Searching films with (11-20) faces for a crystal with a given electron affinity

This report follows a search among 10 films with (11-20) faces. The target is an electron affinity of 4.0 eV within 0.1 eV, and we calculate each candidate with PBE in CP2K 2026.2. The crystal structures come from an earlier relaxation with PBEsol. Earlier calculations give the band gap for each candidate, as the table lists.

| candidate | crystal structure | film | band gap (eV) |
|---|---|---|---|
| AlInS3(11-20) | R3c | 12.6 Å | 1.02 |
| GaAlAs2(11-20) | P3m1 | 4.0 Å | 1.90 |
| SrPbF4(11-20) | R-3m | 8.3 Å | 4.81 |
| La2ScAlO6(11-20) | R-3 | 8.3 Å | 3.56 |
| Cd2AsBr(11-20) | P3m1 | 6.2 Å | 0.40 |
| AlBP2(11-20) | R3m | 7.0 Å | 0.82 |
| Ga2SbAs(11-20) | R3m | 10.4 Å | 0.61 |
| HgCdTe2(11-20) | P3m1 | 4.6 Å | 2.04 |
| La2O3(11-20) | P-3m1 | 3.9 Å | 2.74 |
| K2ZnCdBi2(11-20) | P-6m2 | 4.8 Å | 0.99 |

The choice follows a trend from earlier results for films with (11-20) faces: where the band gap is larger, the electron affinity is mostly smaller.

For K2ZnCdBi2(11-20), the first candidate, we get 2.5 eV. We are below the target and move to a smaller band gap: Cd2AsBr(11-20), at 0.40 eV, yields 4.7 eV. The linear estimate through the last two points is a band gap of 0.59 eV. The nearest candidate still open is Ga2SbAs(11-20), with 0.61 eV. The result is 4.0 eV. The result identifies this crystal as the one sought, which completes the search.